Among 14 crystals of space group P-3m1, I searched for the one whose minimum direct gap is 1.27 eV, with a tolerance of 0.10 eV. I calculated the minimum direct gap for each candidate in turn using optB88-vdW in CP2K. The following table shows the formation energy of the candidates, as known from earlier calculations.

| candidate | formation energy (eV/atom) |
|---|---|
| CdGe2Br6 | -1.00 |
| SrCa2As2 | -1.26 |
| Cs3BrCl2 | -2.23 |
| Ge2Sb2Te5 | -0.12 |
| Ge3I4Br2 | -0.78 |
| TiSnS4 | -0.98 |
| TiSn2S6 | -0.80 |
| GeSn2Te2Se | -0.29 |
| Sc2Ge2Te5 | -0.73 |
| CdGe2I6 | -0.82 |
| PtSnS4 | -0.50 |
| Hf2CN4 | -1.43 |
| GaInSe2 | -0.53 |
| Hf5Se8S2 | -1.53 |

My choice was guided by a trend in earlier results for crystals of space group P-3m1: those with a higher formation energy mostly have a smaller minimum direct gap.

1. I began the search with Ge2Sb2Te5 and obtained 0.47 eV.
2. Because the result was too low, I looked for a lower formation energy and chose PtSnS4 at -0.50 eV/atom. I got 1.29 eV.

So this is the crystal I was searching for, and I stopped at this point.